At which biaxial strain in the (001) plane does the mean nearest-neighbour distance of CuSn3O4 (P4mm) reach 2.1334 Å, within 0.0010 Å? I answer this with rev-vdW-DF2 calculations in VASP. I can run calculations only at the following settings: -1, -0.5, 0, +0.5 and +1 %.

My first run is at 0 %. It gives 2.1359 Å.

Result so far: too high. It is known that stretching a crystal usually moves its atoms apart, which points to -0.5 %. That run gives 2.1303 Å. I stop here without a hit. The target, 2.1334 Å, falls between the results for the adjacent settings -0.5 % and 0 %, and neither result is close enough. I record 0 % as the closest, with 2.1359 Å, and a linear estimate of about -0.22 % for the point where 2.1334 Å would be reached.